The target is a net spin moment per atom of 0.27 μB with a tolerance of 0.05 μB, among 11 crystals that contain iron. Calculations use PBEsol in SIESTA, one candidate at a time. Structure relaxation had been done beforehand with r2SCAN. Each candidate's density of states near the Fermi level is already available from earlier calculations, as shown here.

```
candidate          structure  DOS within 0.2 eV of the Fermi level (states/eV per atom)
La2AlFeSe6             Fm-3m                                                        0.7
Sr2FeBiO6             P4/mmm                                                        0.2
LaFeO3      cubic perovskite                                                        0.4
FeHSeO                    Pm                                                        0.4
MnFe2Pt5              I4/mmm                                                        0.9
Fe2CoPt5              I4/mmm                                                        0.8
Fe3Ge               P6_3/mmc                                                        0.7
RbFeCl3             P6_3/mmc                                                        1.1
Fe9Ni                  P-6m2                                                        1.2
Ba2FeMoO6              Fm-3m                                                        0.2
Ba2FeBiO6              Fm-3m                                                        0.1
```

Earlier results for crystals that contain iron show that those with a higher density of states near the Fermi level mostly have a larger net spin moment per atom. This guides the choice. The search starts with LaFeO3, which yields 0.66 μB. The value is too high. Moving to a lower density of states near the Fermi level, we take Sr2FeBiO6, whose density of states near the Fermi level is 0.2 states/eV per atom, and obtain 0.41 μB. A straight line through the two latest results reaches the target at a density of states near the Fermi level near 0.1 states/eV per atom. Ba2FeBiO6 has the closest density of states near the Fermi level of the remaining crystals, 0.1 states/eV per atom, and yields 0.30 μB. The search ends with Ba2FeBiO6, which gives 0.30 μB.